At which biaxial strain in the (001) plane does PtS (P4_2/mmc) reach a strain normal to the plane of 1.0 %, to within 0.2 %? This is settled by PBEsol calculations run in VASP. Only -2, -1, +1 and +2 % are available as settings for the runs.

The search starts at +2 %, which gives -1.7 %. Because a crystal that is stretched in a plane usually gets thinner across it, a value that is too low means stepping toward +1 %. Result: -0.8 %. From the last two runs, a linear estimate gives roughly -1.0 %. The closest setting that can be run is -1 %, and it yields 0.9 %. This meets the tolerance. Search finished.